**Picking out one of the crystals of four elements by its elastic constant C12**

We are looking for a crystal among 15 crystals of four elements whose elastic constant C12 is 82 GPa to within 6 GPa. The elastic constant C12 is calculated for one candidate after another, using PET-OMat-S in UPET.

For each candidate, the mean nearest-neighbour distance is known from previous calculations. These values are collected here.

```
candidate    structure  mean nearest-neighbour distance (Å)
HfTaCrN3          P3m1                                2.151
Ba2HfSe2S2      I4/mmm                                2.772
Ta2W3MoN6         P3m1                                1.989
Li4NiHg2Sn         R3m                                2.655
Al2Ga3Sb2P3        R3m                                2.443
Al2Ga3InP6       P-4m2                                2.403
ZrFe2PbO6           R3                                2.056
MgSn2Se2S        P-3m1                                2.859
In2BSb2As         P3m1                                2.480
Cd8Te3Se4S         R3m                                2.691
Li4NiRu3O8        R-3m                                2.080
CuAuBiSb          P3m1                                2.740
Mn6PtIrN2       P4/mmm                                2.097
CsYSn2O6        P4/mmm                                2.217
LiHgSnSb2        P-4m2                                2.957
```

Earlier results for crystals of four elements show that those with a larger mean nearest-neighbour distance mostly have a lower elastic constant C12. We used this to guide our choice of candidates.

1. We start with MgSn2Se2S. Its elastic constant C12 is 35 GPa.
2. That is too low. The next candidate should have a smaller mean nearest-neighbour distance, so we choose Li4NiHg2Sn, with 2.655 Å, and obtain 36 GPa.
3. We need to bring the value up, so the next crystal should have a smaller mean nearest-neighbour distance. We pick Al2Ga3InP6 (2.403 Å) and get 27 GPa.
4. The result for Al2Ga3InP6 does not fit the rule of thumb, since it lies further from the target than before. More than the mean nearest-neighbour distance must play a part, so we keep searching. Since we are below the target, we look for a smaller mean nearest-neighbour distance. For Li4NiRu3O8 it is 2.080 Å, and the result is 81 GPa.

So this is the crystal that was sought, and the search ends at this point.